Target: a band gap of 3.326 eV ± 0.200 eV, sought among 10 crystals of space group C2/c that contain oxygen. Each candidate is a separate r2SCAN calculation in VASP. The calculations use structures previously relaxed with a different method, PBEsol.

The mean atomic mass of each candidate is already known and is listed below.

| candidate | mean atomic mass (u) |
|---|---|
| ScCuW2O8 | 50 |
| MgGeO3 | 29 |
| Zr3HfO8 | 48 |
| Mg2Te3O8 | 43 |
| InCuO | 65 |
| Li2CO3 | 12 |
| InAgO | 80 |
| NaTaGeO5 | 45 |
| LaScHf2O7 | 59 |
| LiInW2O8 | 51 |

Earlier results for crystals of space group C2/c that contain oxygen show that those with a higher mean atomic mass mostly have a smaller band gap, and this guided the choice of candidates.

Li2CO3 is calculated first and gives 5.731 eV. With the result too high, the next choice is MgGeO3, which has a higher mean atomic mass (29 u). The calculation gives 3.340 eV. This crystal meets the target within the tolerance, and the search finished after two runs.